The strain along [100] under uniaxial stress is varied until the effective electron mass of Na3V6N11 (P4bm), calculated with r2SCAN in the unnamed plane-wave code, lies within 0.020 mₑ of 1.621 mₑ. Calculations are available only at -3, -2, -1 and 0 %.

The search starts at 0 %, which gives 1.571 mₑ. Too low at the end of the range: the first run leaves only one side to search. Running -1 % next gives 1.633 mₑ. This is within the tolerance, so the search ends after two runs. Interpolation between the runs puts exactly 1.621 mₑ at about -0.81 %.